Aim: find the biaxial strain in the (0001) plane at which ZnNi3O4 (R-3m) has a density of 7.103 g/cm³, within 0.010 g/cm³. Calculations with PBEsol in VASP 6.6.1. Settings that can be run are limited to -2, -1, 0, +1 and +2 %.

At +1 % the first run gives 6.992 g/cm³. So far the value is too low. The next run uses -1 %, chosen because stretching a crystal usually lowers its density. It gives 7.105 g/cm³. That meets the target 7.103 g/cm³ within tolerance. Search stopped after two runs. The interpolated setting for exactly 7.103 g/cm³ is about -0.96 %.